Calculations with PBE in GPAW 26.7.0 serve to find the biaxial strain in the (001) plane that brings the in-plane stress of Sc2GeTe2Se2 (I-4m2) to -1.14 GPa, to within 0.20 GPa. Calculations are available only at -1.6, -0.8, +0.8 and +1.6 %, so the answer must be chosen from these settings.

The search begins at -1.6 % with a value of -2.56 GPa. Because more stretching needs more tensile stress, a value that is too low calls for a move to +0.8 %. That setting gives 1.09 GPa. A straight line through the last two runs reaches the target near -0.67 %. The nearest available setting, -0.8 %, gives -1.21 GPa. With this result inside the tolerance, the search stops.